This part looks for the thickness of a film with (11-20) faces that gives CoNiO2 (R-3m) a mean nearest-neighbour distance of 1.8058 Å, within 0.0010 Å. All runs use PBEsol in VASP 6.6.1. The workflow supports runs at 4.2, 5.6, 7 and 8.3 Å and at no other settings.

At 5.6 Å, the first run gives 1.7948 Å. We are below the target but do not yet know which way to go, so we also run at 7 Å. That gives 1.8013 Å. The last step helped but did not go far enough, so we move on to 8.3 Å. The result there is 1.8052 Å. That falls within the tolerance, which finishes the search after three runs.